## Setting the strain normal to the plane of Nb (bcc) by adjustment of the biaxial strain in the (111) plane

The question is at which biaxial strain in the (111) plane the strain normal to the plane of Nb (bcc) reaches 1.908 %, to within 0.400 %. Calculations with the unnamed code at the PBEsol level are used to answer it. Calculations are, however, available only at -2.4, -1.2, +1.2 and +2.4 %, so the answer must be drawn from these settings alone.

The first run, at +2.4 %, gives -3.844 %. Because a crystal that is stretched in a plane usually gets thinner across it, a value that is too low indicates which side of the range to explore. The next run, at +1.2 %, yields -2.157 %. On a linear estimate, the target should be met at approximately -1.7 %. The closest setting on offer is -1.2 %, and there the result is 2.097 %. As this is within the tolerance of the target, the search is complete, having required three runs in all.